Finding the biaxial strain in the (111) plane that gives Be4Se3S (P-43m) the density we want

We want to find the biaxial strain in the (111) plane at which Be4Se3S (P-43m) has a density of 4.00 g/cm³, give or take 0.01 g/cm³. To get there, we run GFN1-xTB in tblite 0.8.0. Keep in mind that the choices are -3, -2, -1 and 0 %. We can't do a run at any other setting.

Our first run is at 0 %, and it comes out at 3.87 g/cm³. The value so far is too low, and we know that stretching a crystal usually lowers its density. That points us to −2 %, which gives 4.01 g/cm³. So we're within the tolerance, and that ends the search. To hit 4.00 g/cm³ exactly, interpolation between the runs suggests about −1.86 %.